This part of the report searches 11 films that contain chromium for one with a maximum atomic spin moment of 2.65 μB, within 0.06 μB, and the maximum atomic spin moment of each candidate is calculated in turn with PBEsol in Quantum ESPRESSO.

Earlier calculations provide the mean nearest-neighbour distance of all the candidates, and these values are collected in the following table.

| candidate | crystal structure | film | mean nearest-neighbour distance (Å) |
|---|---|---|---|
| CrFeNiCu(110) | P4mm | 6.9 Å | 2.3712 |
| Cr3Te2S(10-10) | – | 10 Å, S at the surface | 2.6701 |
| ZrCrN2(110) | P4/mmm | 8.8 Å | 2.1024 |
| VCrO4(110) | Cmcm | 4.6 Å | 1.8063 |
| Cr6Co(111) | – | 11 Å, Co at the surface | 2.3474 |
| NbCrO4(100) | I-4m2 | 3.9 Å | 1.8746 |
| CrTe(11-20) | NiAs type | 6.1 Å | 2.6953 |
| CrPdSb2(10-10) | P-3m1 | 10.6 Å | 2.6874 |
| CrFe2(001) | Fmmm | 11.8 Å | 2.3927 |
| Nb2CrCN2(001) | Immm | 13.8 Å | 2.0868 |
| CrF2(001) | P2_1/c | 4.7 Å | 1.9595 |

The choice of candidates was guided by earlier results for films that contain chromium, which show that those with a larger mean nearest-neighbour distance mostly have a larger maximum atomic spin moment as well. Starting with Nb2CrCN2(001), the maximum atomic spin moment comes out as 1.93 μB. Because the last result is too low, CrFe2(001) was taken next, as its mean nearest-neighbour distance of 2.3927 Å is larger, and the calculation gives 2.10 μB. The result is too low, which points to a larger mean nearest-neighbour distance. The next candidate is therefore Cr3Te2S(10-10), with a mean nearest-neighbour distance of 2.6701 Å, and it gives 3.48 μB. Because none of the untried candidates has a mean nearest-neighbour distance between 2.3927 Å and 2.6701 Å, which is where the results and the search rule place the wanted crystal, we stopped after three runs. The closest value belonged to CrFe2(001), namely 2.10 μB.